### Search over pressure for a target lattice parameter c in YAl5N6 (P-3m1)

Using PET-MAD-S 1.6 in UPET, we searched for the pressure that brings the lattice parameter c of YAl5N6 (P-3m1) to 14.320 Å, with a tolerance of 0.010 Å. Our runs are restricted to 0, 4, 8 and 12 GPa, which means any answer must come from among these points.

The search opened with a run at 8 GPa, which gave 14.386 Å.

Since pressure usually shortens the lattice parameters, and the value found so far was too high, the search shifted to 12 GPa, where the result was 14.320 Å. That is close enough to the target of 14.320 Å, and no further runs were needed.